# Which of the crystals that contain carbon has the wanted formation energy

The candidates are 8 crystals that contain carbon. The goal is a formation energy of -0.78 eV/atom, within 0.01 eV/atom. We calculate the formation energy of one candidate after another, with rMS-RPBEl in VASP.

The volume per atom of every candidate is known from earlier calculations. Here they are.

| candidate | volume per atom (Å³) |
|---|---|
| Ti2TaC3 (Immm) | 10.5 |
| ZrTi2C3 (Immm) | 11.2 |
| Zr2C (Fd-3m) | 17.5 |
| Ti2C (Fd-3m) | 13.4 |
| Sc2C (Fd-3m) | 18.1 |
| Ta2C (Fd-3m) | 13.8 |
| HfTi2C3 (Immm) | 11.0 |
| Ti2VC3 (Immm) | 9.8 |

For crystals that contain carbon, those with a larger volume per atom mostly have a higher formation energy. This guides the choice.

We begin with Zr2C and get -0.73 eV/atom. That is too high. So a crystal with a smaller volume per atom is next: Ta2C, with 13.8 Å³. It gives -0.46 eV/atom. The result for Ta2C moved away from the target. This goes against the rule of thumb. So the volume per atom is not all that counts. The search goes on. We need a lower value and therefore a smaller volume per atom. The next candidate, Ti2VC3 (9.8 Å³), yields -0.77 eV/atom. So this is the crystal we wanted. It meets -0.78 eV/atom.